Among 9 crystals that contain zirconium, we look for one with a density of states near the Fermi level of 0.28 states/eV per atom, within 0.03 states/eV per atom. The density of states near the Fermi level is calculated with PBEsol using Elk 10.4.9, for one candidate after another. Before these calculations, the structures had been relaxed with another method, PBE.

The table below gives the known mean atomic mass of each candidate.

```
candidate,mean atomic mass (u)
ZrRuSi2 (P4/mmm),62.1
ZrVMn (Imma),65.7
ZrSbS2 (Pmm2),69.3
ZrVW (Imma),108.7
ZrAlNi (P-62m),59.0
ZrTiN2 (P-6m2),41.8
ZrHfN2 (P-6m2),74.4
ZrS (NiAs type),61.6
ZrTaC (P3m1),94.7
```

Since earlier results for crystals that contain zirconium show that a higher mean atomic mass mostly goes with a higher density of states near the Fermi level, we can use the mean atomic mass to guide the choice.

The first candidate is ZrVMn, with a density of states near the Fermi level of 0.83 states/eV per atom. This is too high, so a crystal with a lower mean atomic mass comes next: ZrTiN2, with 41.8 u. It gives 0.29 states/eV per atom. That is close enough to 0.28 states/eV per atom, and the search ends with this crystal.